### Finding the right strain along [110] under uniaxial stress for the volume per atom of GePb4C3 (P-43m)

Our aim was to tune the strain along [110] under uniaxial stress until the volume per atom of GePb4C3 (P-43m) came within 0.01 Å³ of 22.05 Å³. All runs were done in UPET 0.3.1 with PET-MAD-S 1.6. Only the settings -1.5, -0.75, 0, +0.75 and +1.5 % were possible for the runs.

The run at 0 % comes out at 21.91 Å³. So far the value is too low. We know that stretching a crystal usually gives it more volume, so the next step was +1.5 %, which gave 22.05 Å³. We stopped here, since this result is within the tolerance. In total the search took two runs.